**Matching a set volume per atom within a group of crystals of the CsCl type**

Task: find which of 11 crystals of the CsCl type has a volume per atom of 13.78 Å³ within 0.60 Å³, calculating the volume per atom with HF in VASP for one candidate at a time. Candidates with their known mean atomic mass:

```
candidate  mean atomic mass (u)
SnTe                        123
PbS                         120
MgB                          18
TiAl                         37
ZnO                          41
HfN                          96
SiO                          22
SiF                          24
NbSi                         60
AlRu                         64
HfGe                        126
```

For crystals of the CsCl type, earlier results link a higher mean atomic mass mostly to a larger volume per atom. The next candidate is picked accordingly.

ZnO comes first and yields 9.39 Å³. Too low. Next is AlRu, whose mean atomic mass is higher (64 u). Result: 13.42 Å³. This is the crystal sought. The search took two runs.